Among 13 single layers that contain carbon, we seek one with a density of states near the Fermi level of 0.448 states/eV per atom within 0.010 states/eV per atom. The density of states near the Fermi level is calculated for one candidate at a time with rev-vdW-DF2 in VASP 6.6.1.

For each candidate, the mean nearest-neighbour distance has been determined in earlier calculations. These values are collected below.

| candidate | mean nearest-neighbour distance (Å) |
|---|---|
| Nb2CS2 | 2.3371 |
| VInGeC | 2.3214 |
| Ge2C3 | 1.8056 |
| GePbTeC | 2.2800 |
| SiSnPbC | 2.2074 |
| Si2SnC3 | 1.8368 |
| FeC2S2N2 | 1.4244 |
| LiC12 | 1.5020 |
| Si4SnPbC4 | 2.0281 |
| Ge2PbC3 | 1.9622 |
| Si2Pb3C3 | 2.0482 |
| Pb3SeC | 2.6603 |
| Si4Ge2SnC3 | 2.0363 |

As earlier results for single layers that contain carbon show, candidates whose mean nearest-neighbour distance is larger usually have a density of states near the Fermi level that is higher as well. The search is steered by this trend.

For the first candidate, Ge2PbC3, the calculation yields 0.172 states/eV per atom.

This result is too low, so a crystal with a larger mean nearest-neighbour distance is chosen next: Nb2CS2, with a mean nearest-neighbour distance of 2.3371 Å. It gives 0.299 states/eV per atom.

With the result too low, Pb3SeC is selected for its larger mean nearest-neighbour distance (2.6603 Å). Its calculated value is 0.451 states/eV per atom.

The target is reached by Pb3SeC, which gives 0.451 states/eV per atom, after three runs in total.